Search for the strain along [010] under uniaxial stress that brings the volume per atom of AlGaIn2O6 (Cm) to 11.085 Å³, within 0.008 Å³. The values are calculated with LDA in VASP 6.6.1. The calculations can be done at 0, +0.75, +1.5 and +2.25 % and at no other setting.

The search begins at 0 %, with a result of 10.965 Å³.

Because stretching a crystal usually gives it more volume and the current value is too low, the next setting to try is +1.5 %. This yields 11.080 Å³. That meets the tolerance, and the search stops after two runs.